This memo reports a search among 14 crystals that contain magnesium for one with an effective hole mass of 2.55 mₑ, to within 0.02 mₑ. Candidates are calculated one after another with GLLB-SC using GPAW. All geometries come from an earlier relaxation with HSE06. Known values of the band gap, from earlier calculations, are as follows.

```
candidate     structure  band gap (eV)
MgPbP2            I-42d          1.268
MgSiO3              R-3         10.022
MgGeSbAs     I2_12_12_1          1.022
MgGeSb2           I-42d          0.904
MgCd2HgSe4        I-42m          1.636
MgSe        zinc blende          4.986
MgCdS2             P3m1          3.629
KMg4As2P         P4/mmm          2.626
Mg2ZnCdTe4           Cm          2.454
MgSe           wurtzite          4.992
Mg2SiSnAs4          I-4          2.172
MgPb2SeS2         P-3m1          1.026
MgZnPbSe3          P3m1          2.413
MgGeAs2           I-42d          1.630
```

Within crystals that contain magnesium, the band gap and the effective hole mass have tended to rise together: those with a larger band gap mostly have a larger effective hole mass. This informs the choice.

First up is MgSe (wurtzite), at 0.69 mₑ. With the result too low, the search moves to MgSiO3, whose band gap is 10.022 eV, a larger value. It yields 2.54 mₑ. Since this crystal fits, the search stops after two runs.